The band gap of ZrS2 (CdI2 type) is to be brought to 1.961 eV, within 0.020 eV, by adjusting the number of layers. Each run is an HSE06@PBE calculation in GPAW. Before these calculations, the structures were relaxed with PBE+D3(BJ). Calculations are available at the following settings only: 1, 2, 3 and 5 layers.

Starting at 2 layers, one obtains 2.005 eV. This is too high, and a single run cannot show which way to move, so a second run is made at 5 layers. It gives 1.797 eV.

With the target between the values for 2 layers and 5 layers, the next calculation is made at 3 layers, yielding 1.963 eV. That result lies within the tolerance, and the search is complete.